For AlF3 (ReO3 type), the question is which biaxial strain in the (001) plane yields a mean nearest-neighbour distance of 1.8154 Å within 0.0020 Å. Calculations with r2SCAN, carried out in GPAW, provide the answer. It should be kept in mind that the calculations were restricted to -2, -1, 0, +1 and +2 %.

The first run, at -2 %, gives 1.7830 Å. The current value is too low, and the physics offers a clear guide here: stretching a crystal usually moves its atoms apart. Following this, the search turns to -1 %, where the value is 1.7952 Å.

Fitting a straight line to the last two results gives an estimate of about +0.7 %. The nearest available choice is +1 %, where the calculation returns 1.8142 Å. This meets the target of 1.8154 Å within the tolerance, which concludes the search after three runs.